Calculations with PBEsol in FLEUR MaX-R8.1 are used to locate the biaxial strain in the (001) plane at which the Fermi velocity of MnFe2 (Fmmm) equals 3.201 ×10⁵ m/s to within 0.020 ×10⁵ m/s. Runs are available only at -4.5, -3, -1.5 and 0 %.

The search starts at 0 %, where the value is 3.039 ×10⁵ m/s.

With the first run at an end of the range and its result too low, the remaining candidates lie on one side. −3 % is run next and gives 3.301 ×10⁵ m/s.

A straight line through the last two runs reaches the target at about −1.9 %. The nearest available setting, −1.5 %, gives 3.188 ×10⁵ m/s.

The search is complete after three runs, since this value is within the tolerance.